The goal is a mean nearest-neighbour distance of 2.9709 Å for LiSbTe2 (P-3m1), with a tolerance of 0.0010 Å. We vary the strain along [0001] under uniaxial stress and calculate each case with PBEsol in VASP 6.6.1. The choice is restricted. Runs are possible at -3, -2, -1 and 0 %, and not at values in between.

The first run, at 0 %, gives 2.9920 Å.

Here the result is too high. Since stretching a crystal usually moves its atoms apart, we can tell where to look rather than guess. The next run uses -2 %, and it yields 2.9771 Å.

Drawing a straight line through the last two results, we expect the target near -2.8 %. We run at -3 %, the closest setting available, and obtain 2.9707 Å.

That is close enough to 2.9709 Å, and we can stop here.